### Searching among films that contain zinc for a target ionisation energy

We screen 9 films that contain zinc for an ionisation energy of 5.123 eV, allowing 0.080 eV, with sequential r2SCAN calculations in the unnamed plane-wave code.

Earlier calculations give the following values of band gap for the candidates.

```
candidate             crystal structure    film  band gap (eV)
ZnCd2S3(100)                         C2  12.0 Å           2.15
SrCaZn4P4(010)                     C2/m   6.0 Å           1.09
Zn2CdHg3Se3S3(10-10)               P31m  18.5 Å           1.03
Zn2SeS(11-20)                      P3m1   9.7 Å           2.73
Mg2ZnO3(11-20)                    P-3m1   7.5 Å           1.74
ZnCd2Se2S(100)                    I-4m2  10.5 Å           1.83
ZnSiO3(11-20)                       R-3   7.1 Å           3.55
LaZnPO(100)                      P4/nmm   8.0 Å           1.57
ZnHg2Te3(010)                      Imm2  13.3 Å           0.92
```

The choice follows a trend from earlier results: among films that contain zinc, a larger band gap mostly comes with a higher ionisation energy.

For Zn2CdHg3Se3S3(10-10), the first candidate, the calculation gives 5.802 eV. A smaller band gap should lower the result, so we calculate ZnHg2Te3(010), with 0.92 eV, and find 5.172 eV. This crystal fulfils the criterion, which concludes the search.